**Selecting from crystals that contain arsenic by minimum direct gap**

Runs with HSEsol in the unnamed code are used to find a crystal with a minimum direct gap of 2.47 eV, within 0.08 eV. There are 17 crystals that contain arsenic to choose from, and they are calculated one at a time. Before these calculations, all structures were relaxed with PBE.

The candidates and their known mean atomic mass are listed below.

| candidate | structure | mean atomic mass (u) |
|---|---|---|
| Mg4Cu4AsP3 | P-43m | 43.3 |
| Al3GaInAs5 | R3m | 64.0 |
| GaInAs2 | P-4m2 | 83.6 |
| AlGa2In2As5 | R3m | 77.1 |
| In2AsP | R3m | 83.9 |
| AsPO4 | Cmcm | 28.3 |
| OsAsP | Pmn2_1 | 98.7 |
| AlGa4As5 | I-4m2 | 68.0 |
| Ga4AsP3 | Amm2 | 55.8 |
| Al2In2Sb3As | R3m | 90.5 |
| GaSb3As4 | R3m | 91.8 |
| AlGa2In3As3P3 | P31m | 69.0 |
| Al2Ga2AsP3 | R3m | 45.2 |
| Al3Ga2Sb2As3 | R3m | 68.9 |
| In4As3P | Cmm2 | 89.4 |
| GaInAsP | I2_12_12_1 | 72.6 |
| Al2AsP | Cm | 40.0 |

For crystals that contain arsenic, earlier results link mean atomic mass and minimum direct gap. A higher value of one mostly comes with a lower value of the other. The choice of candidates follows this. The first run is for Al3GaInAs5. It gives 1.04 eV. This result is too low. A crystal with a lower mean atomic mass is therefore next. This is AsPO4, with a mean atomic mass of 28.3 u. It gives 2.45 eV. This is within the tolerance. This crystal is the one sought.